Our task is to locate the pressure that brings the mean nearest-neighbour distance of Rb2S (antifluorite) to 3.3443 Å, within 0.0200 Å, by means of PBE calculations in Quantum ESPRESSO. Only the settings 0, 1.5, 3 and 6 GPa may be used for runs. Intermediate values are not accessible.

The first run, at 3 GPa, gives 3.2284 Å. As the value found so far is too low and pressure usually brings the atoms closer together, the search continues with 1.5 GPa. The result at this setting is 3.2922 Å. Drawing a straight line through the two most recent points, we expect the target at roughly 0.3 GPa. The closest setting we can use is 0 GPa. It gives 3.3783 Å. We conclude that the target of 3.3443 Å cannot be met with the available settings. It falls between the results for 0 GPa and 1.5 GPa, neighbours in the list, and both miss the tolerance. The closest result, 3.3783 Å, belongs to 0 GPa. A linear fit between the two points reaches the target at about 0.6 GPa.